Search over pressure for a target density of Ba2SrSi6N2O12 (P3)

The question here is at which pressure the density of Ba2SrSi6N2O12 (P3) comes within 0.03 g/cm³ of 4.38 g/cm³. I answered it with PBEsol calculations in VASP. I can only run the calculation at the following settings: 0, 3, 6 and 12 GPa.

A first calculation at 12 GPa gives 4.61 g/cm³. So far the value is too high. Since pressure raises the density, I moved to 3 GPa, which gives 4.23 g/cm³. A straight line through the two latest runs points to about 6.6 GPa. The nearest available setting is 6 GPa, where I obtained 4.37 g/cm³. That result lies close enough to the target of 4.38 g/cm³, and the search stops after three runs.